This section describes a search for the strain along [001] under uniaxial stress that brings the uniaxial stress of BaSrTi2O6 (P4/mmm) to -5.297 GPa, within a tolerance of 0.500 GPa. All runs used rigid-ion Morse in LAMMPS. Runs could be performed only at -3, -1.5, +1.5 and +3 %.

Starting at +3 %, we obtain 3.922 GPa. At this point the value is too high. It is known that more stretching needs more tensile stress. Following this, we chose +1.5 %, which gives 2.083 GPa.

A straight line through the last two runs reaches the target at about -4.5 %. The nearest available setting is -3 %, which gives -5.105 GPa. The result falls within the tolerance, which completes the search after three runs.